**Tuning the band gap of MgZn2CdTe4 (Cm) by biaxial strain in the (001) plane**

The target is a band gap of 0.98 eV for MgZn2CdTe4 (Cm), with a tolerance of 0.01 eV. The biaxial strain in the (001) plane is varied between runs, each calculated with PBE in GPAW. At settings other than 0, +0.75, +1.5 and +2.25 %, no runs could be done.

A first run is made at 0 %. It gives 1.11 eV. Since the search began at an end of the range and the result there is too high, only one side of the range is left to examine. The calculation at +0.75 % gives 1.10 eV.

The last step went in the right direction but not far enough. The next run is at +1.5 %, further along, and gives 1.04 eV. Drawing a straight line through the two most recent results gives an estimate of about +2.25 %. At the nearest available setting, +2.25 %, the value is 0.98 eV. The result therefore agrees with the target of 0.98 eV within the tolerance, and no further run is needed.